For SnPb5Se2S4 (C2/m), the transverse strain depends on the strain along [010] under uniaxial stress. Runs with PBE in VASP are used to find where it equals -0.407 %, within 0.090 %. The available runs are limited to -3, -1.5, +1.5 and +3 %.

A first calculation at +3 % gives -0.899 %.

At this stage the value is too low. Because a crystal that is stretched in one direction usually shrinks across it, the search moves to -1.5 %. The result is 0.463 %.

A straight line through the last two runs reaches the target at about +1.4 %. The nearest available setting is +1.5 %, and it gives -0.451 %.

This lies within the tolerance. The search ends here.